# Screening films that contain aluminium by maximum atomic spin moment

The task: find one of 12 films that contain aluminium whose maximum atomic spin moment is 1.45 μB, within 0.10 μB. We calculate candidates one by one with r2SCAN in the unnamed plane-wave code.

Earlier calculations give the mean nearest-neighbour distance of each candidate. The table lists them.

| candidate | crystal structure | film | mean nearest-neighbour distance (Å) |
|---|---|---|---|
| Mn5Al3Co10Si2(110) | – | 10 Å, Si at the surface | 2.383 |
| Al2Fe3Co5(110) | – | 10 Å, Al at the surface | 2.404 |
| Ti2Al3(111) | – | 12 Å, Ti at the surface | 2.780 |
| MnAlCo2(110) | – | 10 Å, Al at the surface | 2.426 |
| AlIn2Fe4(001) | – | 10 Å, In at the surface | 2.536 |
| TiAlAg2(110) | P4/mmm | 6.3 Å | 2.726 |
| AlGa2Fe4(001) | – | 10 Å, Ga at the surface | 2.472 |
| MnAl2Ni(110) | P4/mmm | 4.0 Å | 2.488 |
| Al4GaCo5(110) | P4/mmm | 4.0 Å | 2.462 |
| Al3Fe4(101) | I4/mmm | 8.7 Å | 2.471 |
| Mn5Al3Co10Sn2(110) | – | 10 Å, Sn at the surface | 2.422 |
| TaAlCo2(110) | Heusler | 8.3 Å | 2.489 |

For films that contain aluminium, earlier results link the two properties: when the mean nearest-neighbour distance is larger, the maximum atomic spin moment is mostly smaller. We choose candidates with this in mind.

The search begins with MnAl2Ni(110), at a maximum atomic spin moment of 3.95 μB. This is too high. So we pick a crystal with a larger mean nearest-neighbour distance: Ti2Al3(111), with 2.780 Å. It gives 0.81 μB. The linear estimate gives a mean nearest-neighbour distance of about 2.720 Å. Of the crystals left, TiAlAg2(110) lies nearest, at 2.726 Å. We get 1.43 μB. This is within the tolerance of the target, and the search stops after three runs.